**Which pressure gives the wanted change in volume per atom for MgZnO2 (R3m)**

Target: a change in volume per atom of −1.6 % for MgZnO2 (R3m), within 0.2 %. I vary the pressure and calculate with PBEsol, using VASP. I have no settings other than 2, 4, 6 and 8 GPa to work with.

At 6 GPa the result is −4.0 %. Too low. One run does not show which way to go, so I try 8 GPa. It gives −5.2 %. A linear estimate gives about 2.0 GPa. I take 2 GPa, the nearest setting, and get −1.5 %. This result is within the tolerance, so no further runs are needed.

The table lists every run so far, in the order of execution.

| pressure (GPa) | change in volume (%) |
|---|---|
| 6 | −4.0 |
| 8 | −5.2 |
| 2 | −1.5 |